## Screening crystals of space group R3m for a chosen minimum direct gap

The target is a minimum direct gap of 2.29 eV, within 0.08 eV, among 10 crystals of space group R3m. Each candidate is calculated separately with r2SCAN in VASP 6.6.1.

The table lists the formation energy of each candidate from earlier calculations.

```
candidate    formation energy (eV/atom)
Sn2Pb3Se4S                        -0.56
ZrHf2Ti2O10                       -3.51
AlTlAsP                           -0.23
GeSnSeS                           -0.28
Cs4ZnAsP                          -0.55
Cs2ZrI3Br3                        -1.84
Al2GaInSb4                        -0.23
AlGa2In2P5                        -0.47
Al3GaSbAs3                        -0.47
Ca2AuN                            -0.91
```

For crystals of space group R3m, earlier results link a higher formation energy to lower values of minimum direct gap in most cases, which guides the choice of candidate.

1. First comes Cs4ZnAsP, which gives 1.38 eV.
2. Too low. Moving to a lower formation energy, the next candidate is Cs2ZrI3Br3 (-1.84 eV/atom), which yields 2.35 eV.

This is the crystal that was looked for, and the search ends.